## Search among crystals of the Cu3Au type for a target maximum zone-centre phonon frequency without LO shift

The maximum zone-centre phonon frequency without LO shift of 17 crystals of the Cu3Au type is calculated one candidate at a time, with SevenNet-0 in SevenNet, until one reaches 168.9 cm⁻¹ within 5.0 cm⁻¹. Values of the mean nearest-neighbour distance, taken from earlier calculations, are listed for all candidates.

```json
[
  {"candidate": "Fe3Pt", "mean nearest-neighbour distance (Å)": 2.645},
  {"candidate": "TiIr3", "mean nearest-neighbour distance (Å)": 2.742},
  {"candidate": "Co3Mo", "mean nearest-neighbour distance (Å)": 2.543},
  {"candidate": "SrPb3", "mean nearest-neighbour distance (Å)": 3.564},
  {"candidate": "GaRu3", "mean nearest-neighbour distance (Å)": 2.703},
  {"candidate": "VRh3", "mean nearest-neighbour distance (Å)": 2.699},
  {"candidate": "FePt3", "mean nearest-neighbour distance (Å)": 2.745},
  {"candidate": "TaHg3", "mean nearest-neighbour distance (Å)": 3.086},
  {"candidate": "VAg3", "mean nearest-neighbour distance (Å)": 2.900},
  {"candidate": "TiNi3", "mean nearest-neighbour distance (Å)": 2.550},
  {"candidate": "NiPt3", "mean nearest-neighbour distance (Å)": 2.741},
  {"candidate": "GaCu3", "mean nearest-neighbour distance (Å)": 2.607},
  {"candidate": "GaPt3", "mean nearest-neighbour distance (Å)": 2.790},
  {"candidate": "TaRu3", "mean nearest-neighbour distance (Å)": 2.762},
  {"candidate": "CrRh3", "mean nearest-neighbour distance (Å)": 2.694},
  {"candidate": "TaRh3", "mean nearest-neighbour distance (Å)": 2.761},
  {"candidate": "TiCu3", "mean nearest-neighbour distance (Å)": 2.614}
]
```

The choice is guided by earlier results for crystals of the Cu3Au type: a larger mean nearest-neighbour distance usually comes with a lower maximum zone-centre phonon frequency without LO shift. The search starts with VRh3, which gives 186.0 cm⁻¹. Too high. Next is a crystal with a larger mean nearest-neighbour distance: GaPt3, at 2.790 Å. It gives 145.0 cm⁻¹. Drawing a straight line through the two most recent results points to a mean nearest-neighbour distance of roughly 2.737 Å. Among the candidates left, NiPt3 lies closest, at 2.741 Å, and its calculation returned 182.0 cm⁻¹. The value lies above the target, so TaRh3 is chosen for its larger mean nearest-neighbour distance, 2.761 Å. It yields 142.3 cm⁻¹. The value lies below the target, so TiIr3 is chosen for its smaller mean nearest-neighbour distance, 2.742 Å. It yields 167.6 cm⁻¹. This meets the target within the tolerance, so the search ends here with this crystal.